The aim is to find, among 10 phosphorus-doped crystals that contain germanium, one whose change in volume per atom is -0.66 % within 0.04 %. Candidates are done one at a time, with LDA in GPAW.

The distance to the site's neighbours of each candidate is known from earlier calculations. The table lists it.

<table>
<tr><th>candidate</th><th>crystal structure</th><th>defect</th><th>mean distance to neighbours (Å)</th></tr>
<tr><td>Si9Ge</td><td>R3m</td><td>P-doped, cell of 40 atoms</td><td>2.33</td></tr>
<tr><td>Si3Ge2C</td><td>I-4m2</td><td>P-doped, cell of 30 atoms</td><td>2.41</td></tr>
<tr><td>Si2Ge</td><td>P3m1</td><td>P-doped, cell of 48 atoms</td><td>2.38</td></tr>
<tr><td>Si7Ge</td><td>Pmm2</td><td>P-doped, cell of 32 atoms</td><td>2.32</td></tr>
<tr><td>BeGeAs2</td><td>R3m</td><td>P-doped, cell of 28 atoms</td><td>2.32</td></tr>
<tr><td>Si2GeSn</td><td>P-4m2</td><td>P-doped, +2.4% biaxial strain in the (001) plane, cell of 32 atoms</td><td>2.37</td></tr>
<tr><td>GeC7</td><td>P-43m</td><td>P-doped, cell of 64 atoms</td><td>1.72</td></tr>
<tr><td>Ge7Sn</td><td>P3m1</td><td>P-doped, cell of 32 atoms</td><td>2.43</td></tr>
<tr><td>SiGe3</td><td>C2/m</td><td>P-doped, +1% biaxial strain in the (11-20) plane, cell of 32 atoms</td><td>2.43</td></tr>
<tr><td>Ti4GeC3</td><td>P-43m</td><td>P-doped, cell of 32 atoms</td><td>2.33</td></tr>
</table>

Earlier results for phosphorus-doped crystals that contain germanium show that a larger distance to the site's neighbours mostly goes with a larger change in volume per atom. This guides the choice among the candidates.

The first calculation, for P-doped Ge7Sn, gives -0.29 %. This is above the target. A candidate with a smaller distance to the site's neighbours is needed, and P-doped Si2Ge (2.38 Å) is chosen. It gives -0.33 %. The value is too high. So the next pick is P-doped Si9Ge, whose distance to the site's neighbours is smaller, at 2.33 Å. It gives -0.65 %. This crystal is the one sought. No further candidates need checking.